## A target formation energy among crystals of space group F-43m

We searched 12 crystals of space group F-43m for a formation energy of -2.27 eV/atom (tolerance 0.10 eV/atom), calculating one candidate after another with PBE in VASP 6.6.1.

From earlier calculations, the candidates have the following mean nearest-neighbour distances:

```
candidate,mean nearest-neighbour distance (Å)
GeSn14C,2.6439
CdCo4CuO8,1.9471
NaLiTi4O8,2.0268
Sc2AgSn,3.0531
NiAgAu2,2.7639
HfTaW4,2.8236
BaGaCuH6,1.9676
CsLiMoO4,2.0490
AuHg2Bi,3.1770
MnGaCuPt,2.6435
KNbZnWO6,2.1355
MoSBr,2.4958
```

Going by earlier results for crystals of space group F-43m, candidates with a larger mean nearest-neighbour distance should mostly have a higher formation energy, so the choice is made on that basis.

First up is AuHg2Bi: its formation energy comes out at 0.16 eV/atom.

That is too high, so next is a crystal with a smaller mean nearest-neighbour distance: KNbZnWO6, at 2.1355 Å. It gives -1.99 eV/atom.

From the last two runs, a linear estimate points to a mean nearest-neighbour distance of about 1.9999 Å. NaLiTi4O8, with 2.0268 Å, is closest among the rest and yields -2.81 eV/atom.

The last two results, taken on a straight line, point to a mean nearest-neighbour distance near 2.0984 Å. Next is CsLiMoO4, closest at 2.0490 Å. It gives -2.23 eV/atom.

CsLiMoO4 gives -2.23 eV/atom, close enough to -2.27 eV/atom.